**Which biaxial strain in the (100) plane gives WMo3Se3S5 (Cm) the wanted mean nearest-neighbour distance**

This entry searches for the biaxial strain in the (100) plane at which WMo3Se3S5 (Cm) has a mean nearest-neighbour distance of 2.4409 Å, within 0.0007 Å. All runs use MACE-MPA-0+D3(BJ) in MACE. Runs are available only at 0, +0.8, +1.6 and +2.4 %.

At 0 %, the first run gives 2.4371 Å. The value so far is too low. Since stretching a crystal usually moves its atoms apart, the next setting is +0.8 %. It gives 2.4414 Å. That is close enough to 2.4409 Å. Search done after two runs. For exactly 2.4409 Å, interpolation between runs gives about +0.707 %.